This brief searches 15 crystals of space group I4/mmm for one whose transverse speed of sound is 2.722 km/s, to within 0.100 km/s. Each candidate is calculated in turn with PBEsol, using VASP. The mean nearest-neighbour distance of each candidate is known from earlier calculations and is listed below.

```
candidate   mean nearest-neighbour distance (Å)
CoNiPt2                                    2.61
Zr2Hf3N5                                   2.24
TaAl3                                      2.71
Sc3GaN4                                    2.20
K2SrSb2O7                                  2.14
ZrPd2Si2                                   2.47
Sc3In2N5                                   2.24
CdPb3Se2S2                                 2.87
Sc2AlIn5                                   3.10
TaSi2                                      2.67
TiGa3                                      2.65
FeN                                        2.00
LaCo2Si2                                   2.44
SnPb4Se5                                   3.01
Mg2Ag                                      2.83
```

For crystals of space group I4/mmm, earlier results suggest that the mean nearest-neighbour distance and the transverse speed of sound tend to move in opposite directions. Candidates with a larger mean nearest-neighbour distance are therefore expected to have a lower transverse speed of sound. First in line is FeN, with a calculated value of 3.460 km/s. This is too high, so a crystal with a larger mean nearest-neighbour distance is tried next: Zr2Hf3N5, whose mean nearest-neighbour distance is 2.24 Å. It gives 3.807 km/s. The rule of thumb did not hold for Zr2Hf3N5, whose result lies further from the target. The mean nearest-neighbour distance alone does not decide the outcome, and the search continues. Since the value is too high, we turn to CoNiPt2, with a larger mean nearest-neighbour distance of 2.61 Å. The result is 2.676 km/s. With this result, the search has found its crystal after three runs.